We search 9 point defects in crystals that contain arsenic for a change in volume per atom of -3.97 % within 0.20 %. The change in volume per atom of each candidate is calculated separately with PBE in Quantum ESPRESSO 7.5.

The distance to the site's neighbours of each candidate is known from earlier calculations. The values are listed below.

\begin{tabular}{lrrr}
\hline
candidate & crystal structure & defect & mean distance to neighbours (Å) \\
\hline
Ga2In2As3P & R3m & Sn-doped, cell of 32 atoms & 2.709 \\
In4Sb2AsP & R3m & 25\% Si, −0.5\% biaxial strain in the (0001) plane & 2.610 \\
AlIn2As3 & P3m1 & Sn-doped, cell of 24 atoms & 2.744 \\
GaMo6As & Pm-3 & In-doped, cell of 32 atoms & 2.834 \\
Ga2AsP & P-4m2 & 25\% Si, +1\% biaxial strain in the (001) plane & 2.409 \\
Ga4AsP3 & P3m1 & Se-doped, cell of 32 atoms & 2.568 \\
Ga3As2P & P3m1 & C-doped, cell of 24 atoms & 2.074 \\
Ga2InAs2P & P3m1 & 25\% Si & 2.424 \\
Cu4SbAs & P4mm & Ge-doped, cell of 24 atoms & 2.670 \\
\hline
\end{tabular}

We rely on a trend found in earlier results for point defects in crystals that contain arsenic. A larger distance to the site's neighbours there mostly comes with a larger change in volume per atom. This trend informs which candidate to try.

For Ge-doped Cu4SbAs, the first candidate, the change in volume per atom is -0.28 %. This result is too high, so the next candidate should have a smaller distance to the site's neighbours. It is Ga2InAs2P with 25% Si, with a distance to the site's neighbours of 2.424 Å, and gives -0.68 %. Too high a result calls for a smaller distance to the site's neighbours. The candidate C-doped Ga3As2P, at 2.074 Å, gives -3.88 %. The result agrees with the target of -3.97 % within the tolerance. This crystal is the one looked for.